## Tuning the density of LaScIn6 (P4/mmm) by biaxial strain in the (001) plane

Target: density of LaScIn6 (P4/mmm) equal to 7.015 g/cm³ ± 0.010 g/cm³, varying the biaxial strain in the (001) plane. Method: SevenNet-l3i5, run in SevenNet 0.13.0. Calculations are available only at the following settings: 0, +1.2, +2.4 and +3.6 %.

Run 1: at +2.4 %, result 7.040 g/cm³.

It is known that stretching a crystal usually lowers its density. With the present value too high, the next run uses +3.6 % and gives 6.983 g/cm³. No available setting meets the tolerance. The target 7.015 g/cm³ lies between the results for +2.4 % and +3.6 %, which are neighbouring settings, but neither result is close enough. The closer of the two is +2.4 %, with 7.040 g/cm³. Linear interpolation between the two results reaches the target at about +2.9 %.